At which pressure does the minimum direct gap of SiS2 (P2_1/c) reach 3.64 eV, within 0.06 eV? Calculations with r2SCAN+D3(BJ) in the unnamed code answer this. Calculations are available only at the following settings: 0, 2, 4 and 8 GPa.

At 8 GPa, the starting point, the result is 2.52 eV.

The first run used a setting at one end of the available range, and its value came out too low. Only the settings on one side of it therefore remain, and the next is 4 GPa, which gives 2.98 eV.

A straight line through the last two points meets the target at about -1.7 GPa. The nearest available setting, 0 GPa, yields 3.62 eV.

This lies within the tolerance of the target, so the search ends after three runs.